We search 9 crystals of space group P-3m1 for one with a Fermi velocity of 2.20 ×10⁵ m/s within 0.30 ×10⁵ m/s, calculating the Fermi velocity with LDA in GPAW 26.7.0 for one candidate at a time. All crystal structures are relaxed beforehand with PBEsol. The table below lists the mean atomic mass of each candidate, which is known beforehand.

| candidate | mean atomic mass (u) |
|---|---|
| CuAuSn2 | 124 |
| Cu2Pt | 107 |
| CoNiS2 | 45 |
| Fe2Pt | 102 |
| ZrWN2 | 76 |
| Fe2N | 42 |
| CuPtSn2 | 124 |
| FePd | 81 |
| NiPd | 83 |

We rely on earlier results for crystals of space group P-3m1, in which a higher mean atomic mass mostly accompanies a higher Fermi velocity, to select among the candidates. A first calculation for CuAuSn2 gives 11.35 ×10⁵ m/s. Since the result is too high, the next candidate has a lower mean atomic mass. For CoNiS2 (45 u), we obtain 3.13 ×10⁵ m/s. The value exceeds the target, and we choose Fe2N, whose mean atomic mass is lower at 42 u. It gives 2.36 ×10⁵ m/s. The result identifies this crystal as the one sought.